Using share of Cl replaced by Br to adjust the formation energy of In4N3Cl3 (Cm)

For In4N3Cl3 (Cm), the formation energy depends on the share of Cl replaced by Br. We look for the setting that gives −0.17 eV/atom, within 0.01 eV/atom, using PBEsol in VASP. The choice is restricted. Runs are possible at 0, 33.3, 66.7 and 100 %, and not at values in between.

The first run, at 100 %, gives −0.10 eV/atom. The first setting tried was the outermost one available. The value it produced was too high. Only one direction is left open. The next run uses 66.7 % and returns −0.12 eV/atom. Still short of the target, we push on in the same direction. At 0 % the value is −0.17 eV/atom. That value is near enough to the target, so we stop after three runs.